Here we search among 10 crystals of three elements for a volume per atom of 24.560 Å³. A result within 0.700 Å³ counts as a match. We calculate the candidates one after another with RPBE in GPAW. We already know the mean atomic mass of every candidate. It is shown in the table below.

| candidate | structure | mean atomic mass (u) |
|---|---|---|
| Mg2ZnO3 | P-3m1 | 27 |
| Zn4SeS3 | P-43m | 55 |
| AlGa2As3 | I-4m2 | 65 |
| Ga2SbAs | P-4m2 | 84 |
| Al3InO6 | R3 | 29 |
| AlIn3N4 | P-43m | 53 |
| SrTiO3 | cubic perovskite | 37 |
| GeSiC2 | P4/mmm | 31 |
| Al2SbAs | P-4m2 | 63 |
| AgAu2Sn | F-43m | 155 |

Among crystals of three elements, a higher mean atomic mass mostly goes together with a larger volume per atom, as earlier results show. This gives us a useful hint for choosing the next candidate.

First we take Ga2SbAs, for which the volume per atom is 27.749 Å³. To bring the value down, a crystal with a lower mean atomic mass is needed. AlGa2As3, with a mean atomic mass of 65 u, gives 24.482 Å³. This falls within the tolerance, so the search is complete after two runs, and this crystal is our answer.